This memo records a search among 11 crystals of four elements for an effective hole mass of 2.094 mₑ within 0.070 mₑ, calculating one candidate at a time with rSCAN in VASP 6.6.1. Structural relaxation was done separately, with r2SCAN, prior to these calculations. Known minimum direct gaps of the candidates, from earlier calculations, are as follows.

```
candidate   structure  minimum direct gap (eV)
BaTiAl2O6      P4/mmm                     1.01
Al6SbAsP4        C222                     1.48
HfSiSn2O8        Pmmm                     2.29
La2NiHgO6         R-3                     1.28
Ga3SbAsP         Imm2                     0.63
Ga2In2AsP3        R3m                     0.62
SiGeAs2O         P2_1                     1.41
SiGeSn2O8        Pmmm                     2.03
AlGaIn6Se8       Amm2                     0.69
SrCaPCl        P4/mmm                     0.41
AlGa2As2P        Imm2                     1.79
```

Guide for crystals of four elements: a larger minimum direct gap mostly means a larger effective hole mass, according to earlier results. AlGa2As2P is calculated first. Its effective hole mass is 0.204 mₑ. Since the value falls short of the target, HfSiSn2O8 is chosen next for its larger minimum direct gap of 2.29 eV. Result: 2.045 mₑ. This crystal meets the target of 2.094 mₑ within tolerance. The search ends after two runs.